The task was to determine at which shear strain between [110] and [001] ZnO (rock salt) has a minimum direct gap of 1.73 eV to within 0.01 eV. I answered it with PBE runs in VASP. Calculations can be carried out at 0, +1.5, +3 and +4.5 % and at no other setting.

At +1.5 %, the first result was 1.86 eV.
The value is above the target. To find the direction, I tried +3 %, which gave 1.80 eV.
A straight line through the last two runs reaches the target at about +4.8 %. The nearest available setting is +4.5 %, which gave 1.73 eV.
The result lies within the tolerance of the target, so no further runs are needed.